### The volume per atom of TaS2 (R-3m) as a function of strain along [11-20] under uniaxial stress

At what strain along [11-20] under uniaxial stress is the volume per atom of TaS2 (R-3m) equal to 19.48 Å³, within 0.02 Å³? We settle this with r2SCAN+D3(BJ) calculations in VASP 6.6.1. Keep in mind that the runs are limited to -3, -2, -1 and 0 %.

The first run, at 0 %, gives 19.72 Å³. The current value is too high. From physics, stretching a crystal usually gives it more volume, so the search moves on to -2 %. The result is 19.48 Å³. That meets the target, so we stop after two runs.